Finding the biaxial strain in the (0001) plane that gives LaPd2 (P6/mmm) the wanted density

At which biaxial strain in the (0001) plane does the density of LaPd2 (P6/mmm) reach 8.90 g/cm³, within 0.01 g/cm³? To answer this, we ran PBEsol calculations in GPAW 26.7.0. Runs exist for -2, -1, 0, +1 and +2 % and for no other settings.

At 0 %, the first result is 8.94 g/cm³.

The value so far is too high. Since stretching a crystal usually lowers its density, the next setting to try is +1 %, which gives 8.90 g/cm³. This is close enough to the target of 8.90 g/cm³, and the search ends after two runs.